**Exercise: choosing among crystals of space group I-4m2 by maximum zone-centre phonon frequency without LO shift**

Among 13 crystals of space group I-4m2, we seek a maximum zone-centre phonon frequency without LO shift of 1016.3 cm⁻¹, within 30.0 cm⁻¹. Each trial is one SevenNet-l3i5 calculation in SevenNet.

Start from volume per atom, known for each candidate from earlier calculations.

```
candidate   volume per atom (Å³)
Al2InSb3                   32.29
TaAlSi2O8                  10.00
Al3SbAs2                   25.99
Al2BSb3                    25.99
Hf2SiSnO8                  12.19
AlCuAu2                    15.80
BeHg2Te2Se                 29.62
Al3As2P                    22.47
CdHg2Te2Se                 34.70
Sc2GeTe4                   29.40
YNbO4                      15.26
AlCoCuIr                   12.72
YTaSi2O8                   11.32
```

Earlier results for crystals of space group I-4m2 show that a larger volume per atom mostly goes with a lower maximum zone-centre phonon frequency without LO shift. This guides the choice. First, CdHg2Te2Se. Its maximum zone-centre phonon frequency without LO shift comes out as 144.0 cm⁻¹. The result is below the target, so we move to a smaller volume per atom and take TaAlSi2O8, at 10.00 Å³. Result: 1029.5 cm⁻¹. This is the crystal sought, found after two runs.